## Finding the strain along [0001] under uniaxial stress that gives Sc2AlGa3N6 (P3m1) a chosen transverse strain

The aim is to find the strain along [0001] under uniaxial stress at which the transverse strain of Sc2AlGa3N6 (P3m1) reaches −0.362 %, within 0.040 %. Calculations with MACE-MPA-0 in MACE 0.3.16 answer this. The search is restricted to -2, -1, +1 and +2 %, since runs are possible at these settings alone.

The first run, at −1 %, gives 0.189 %. The last result was too high. The correction follows from the fact that a crystal that is stretched in one direction usually shrinks across it. The next run was made at +2 %. This gave −0.344 %. With this result, the target of −0.362 % is met within the tolerance. The search is complete.